### Selection of a crystal by mean nearest-neighbour distance from crystals that contain iridium

We sought, among 10 crystals that contain iridium, a crystal with a mean nearest-neighbour distance of 2.7567 Å to within 0.0200 Å. Candidates were calculated one after another with PBE using SIESTA 5.4.2.

The candidates and their previously known mean atomic mass are as follows.

| candidate | structure | mean atomic mass (u) |
|---|---|---|
| TiIr2RuO8 | Pmmm | 55.1 |
| ZrTa2Co8Ir | Cm | 93.1 |
| Ni2AgIr3 | P3m1 | 133.7 |
| NiIr5 | P-6m2 | 170.0 |
| Co3Ir | Pmm2 | 92.3 |
| IrMo | WC type | 144.1 |
| CoIr2RuSi8 | P2/m | 64.1 |
| CdHgIr2O6 | Amm2 | 79.3 |
| CoIrSi4 | R-3m | 60.6 |
| IrMo2 | fluorite | 128.0 |

Among crystals that contain iridium, a higher mean atomic mass has mostly been found together with a larger mean nearest-neighbour distance in earlier results, and the selection of candidates was guided accordingly.

The calculation for Co3Ir, taken first, gives 2.5312 Å. Since the result is too low, IrMo2, whose mean atomic mass is higher at 128.0 u, was calculated next, giving 2.6060 Å. As the result falls short of the target, we turned to a crystal with a higher mean atomic mass, namely IrMo (144.1 u), which yields 2.7537 Å. With 2.7537 Å, IrMo meets the target of 2.7567 Å after three runs.